A crystal with a volume per atom of 16.8 Å³ (tolerance 0.5 Å³) is sought among 11 crystals that contain beryllium. Each candidate is calculated in turn, using PBEsol in the unnamed plane-wave code. Already available for all candidates is the mean atomic mass:

| candidate | structure | mean atomic mass (u) |
|---|---|---|
| BeSe | zinc blende | 44.0 |
| Be5Pt | F-43m | 40.0 |
| BeRh | CsCl type | 56.0 |
| BeO | wurtzite | 12.5 |
| BeTe | zinc blende | 68.3 |
| BeS | P4/nmm | 20.5 |
| Be2Re | P6_3/mmc | 68.1 |
| Zn7BeO8 | Cm | 37.2 |
| Be5Au | F-43m | 40.3 |
| BeI2 | Ibam | 87.6 |
| BeC2 | I4/mmm | 11.0 |

Among crystals that contain beryllium, earlier results indicate that a higher mean atomic mass mostly goes with a larger volume per atom. The choice of candidates was guided by this.

Starting with BeI2, a volume per atom of 35.2 Å³ is obtained. This is too high, so a crystal with a lower mean atomic mass is taken next: Zn7BeO8, with 37.2 u. It gives 11.1 Å³. From a straight line through the latest two points, a mean atomic mass of about 49.1 u is expected. BeSe (44.0 u) is calculated next: 16.9 Å³. With this result the search ends, since this crystal is the one being looked for.